Searching crystals that contain gallium for a target band gap

Which of 11 crystals that contain gallium has a band gap of 2.1 eV, within 0.2 eV? The band gap is determined for one candidate at a time with VASP using G0W0@PBEsol. The geometries entering these calculations stem from an earlier relaxation with PBEsol. The mean atomic mass of every candidate is already known and is listed in the following table.

| candidate | mean atomic mass (u) |
|---|---|
| AlGaO3 (R3) | 29 |
| Al2Ga2As3P (P-4m2) | 56 |
| GaInP2 (Cm) | 62 |
| ScGaO3 (R3c) | 33 |
| GaInBi2O6 (P-6m2) | 70 |
| LaAl2GaO6 (R3) | 36 |
| AlGaB2N4 (Amm2) | 22 |
| Y2AlGaO6 (P-6m2) | 37 |
| Al3GaO6 (Cm) | 25 |
| GaN (rock salt) | 42 |
| GaCuO2 (P6_3/mmc) | 41 |

The choice of candidates was guided by earlier results for crystals that contain gallium, in which a higher mean atomic mass is mostly accompanied by a smaller band gap.

The first calculation, for AlGaB2N4, returns 4.4 eV. The value lies above the target, which points to a candidate whose mean atomic mass is higher. For GaCuO2, with 41 u, the result is 2.1 eV. This value matches the target of 2.1 eV within the tolerance, so this crystal is the one sought.